At which biaxial strain in the (0001) plane does the volume per atom of PtSe2 (CdI2 type) reach 20.728 Å³, within 0.010 Å³? I answer this with rev-vdW-DF2 calculations in VASP 6.6.1. Only the following settings can be used for a run: 0, +0.75, +1.5 and +2.25 %.

At 0 %, the first calculation yields 20.584 Å³.

So far the result has been too low. Stretching a crystal usually gives it more volume, which is why I chose +1.5 % for the next run. The result was 20.726 Å³. The search is complete after two runs, as the result falls within the tolerance.